# Search over pressure for a target mean nearest-neighbour distance of Hf3Ti3N4 (R32)

The target was a mean nearest-neighbour distance of 2.151 Å, within 0.002 Å, for Hf3Ti3N4 (R32), to be reached by choosing the pressure. The calculations were done with r2SCAN in VASP. The settings open to the runs were limited to 0, 4, 8 and 16 GPa.

The first calculation was done at 4 GPa and gave 2.137 Å. The value so far was too low. Since pressure usually brings the atoms closer together, the next run used 0 GPa, which gave 2.150 Å. The result matched the target of 2.151 Å within the tolerance, and no further runs were made.